The aim is to find which of 12 crystals of three elements has a longitudinal speed of sound of 4.026 km/s, within 0.100 km/s. The longitudinal speed of sound is calculated for one candidate at a time with PET-OMAD-S in UPET. The mean atomic mass is already known for every candidate and is listed below.

| candidate | structure | mean atomic mass (u) |
|---|---|---|
| Al3AsP2 | P-3m1 | 36 |
| Ba2HgH6 | I4/mmm | 53 |
| Ca4P2O | I4/mmm | 34 |
| Sc3PbS4 | Pm-3m | 59 |
| Mg8SiGe3 | Pm-3m | 37 |
| CuAgSn | I4/mmm | 97 |
| MgHgSe2 | R3m | 96 |
| Ga3As2P | Imm2 | 65 |
| Sr4Te3Se | Pm-3m | 102 |
| K2HgO2 | I4/mmm | 62 |
| MgWSe4 | P2/c | 87 |
| WSiC2 | P6_3mc | 59 |

The candidates are crystals of three elements. For such crystals of three elements, earlier results link a higher mean atomic mass with a lower longitudinal speed of sound in most cases. The choice relies on this link. Starting with Sc3PbS4, the result is 5.256 km/s. To bring the value down, MgWSe4 is calculated next, with a higher mean atomic mass of 87 u. It yields 3.544 km/s. The value falls short of the target, so the search moves to a lower mean atomic mass. Ga3As2P, at 65 u, gives 4.949 km/s. Result of the search: no match. To meet the target of 4.026 km/s, the wanted crystal should have a mean atomic mass between 65 u and 87 u, judging from the computed values and the rule used to choose candidates. No untried candidate lies in this range. The best result was 3.544 km/s, for MgWSe4.